Search over pressure for Mg2CdFeO4 (P4/mmm). Target change in volume per atom: −2.451 % within 0.300 %. Each run is a SevenNet-l3i5 calculation in SevenNet 0.13.0. Calculations can be done for 2.5, 5, 7.5 and 10 GPa and for no other settings.

Starting point: 7.5 GPa. Result: −6.492 %.
This is too low. One run does not show which way to go, so a second run is made at 10 GPa. It gives −8.269 %.
Drawing a straight line through the two latest runs points to about 1.8 GPa. So the next run is at 2.5 GPa, which gives −2.377 %.
This lies within the tolerance. The search ends.